The task is to determine at which strain along [0001] under uniaxial stress the density of LaLuCO (R3m) comes to 8.914 g/cm³ within 0.010 g/cm³. Each run is a PBEsol calculation in GPAW. We are restricted to the settings -3, -1.5, 0, +1.5 and +3 %, and no other runs can be performed.

At 0 %, the starting point, the result is 8.857 g/cm³.
At this stage the value is too low. It is known that stretching a crystal usually lowers its density, and so the setting -3 % should bring the value closer to the target. The run gives 8.972 g/cm³.
A straight line through the last two runs reaches the target at about -1.5 %. The nearest available setting is -1.5 %, and it gives 8.915 g/cm³.
Since this is close enough to the target of 8.914 g/cm³, no further runs are needed.

The runs discussed so far are gathered here, listed in the order in which they were performed.

| strain (%) | density (g/cm³) |
|---|---|
| 0 | 8.857 |
| -3 | 8.972 |
| -1.5 | 8.915 |